# Tuning the uniaxial stress of SnPb2SeS2 (Imm2) through the strain along [100] under uniaxial stress

Using VASP 6.6.1 with PBEsol, runs at several settings were made to find the strain along [100] under uniaxial stress at which the uniaxial stress of SnPb2SeS2 (Imm2) is -1.228 GPa, within 0.100 GPa. Only the settings -2, -1, +1 and +2 % were available for the runs.

The first run, at +2 %, gives 1.145 GPa.

It is known that more stretching needs more tensile stress. As the current value was too high, this pointed towards +1 %, and that run returned 0.614 GPa.

The last two runs give a straight line that meets the target at roughly -2.5 %, and the run at the closest available setting, -2 %, gives -1.240 GPa.

As this falls within the allowed deviation from -1.228 GPa, the search stopped here, having taken three runs in total.